### Tuning the lattice parameter b of GeSn2C (Pmn2_1) by pressure

Which pressure gives GeSn2C (Pmn2_1) a lattice parameter b of 7.9579 Å, within 0.0050 Å? Runs with PBEsol in the unnamed code are used to find it. Runs are available only at 0, 1, 2 and 3 GPa.

The first run, at 0 GPa, gives 7.9957 Å.

The last result was too high. The next setting was chosen on the side indicated by a known effect. That effect is that pressure usually shortens the lattice parameters. With 2 GPa, the value is 7.9432 Å.

The last two runs, joined by a straight line, point to about 1.4 GPa. The next run is at 1 GPa, the nearest setting. It gives 7.9685 Å.

The result for 1 GPa lies on one side of 7.9579 Å, and the result for 2 GPa lies on the other. No setting lies between 1 GPa and 2 GPa. Neither result is close enough. The nearer result belongs to 1 GPa and is 7.9685 Å. A linear estimate for the target setting is about 1.4 GPa.

The table below lists all runs described above, in the order in which they were made.

```
pressure (GPa)   b (Å)
0               7.9957
2               7.9432
1               7.9685
```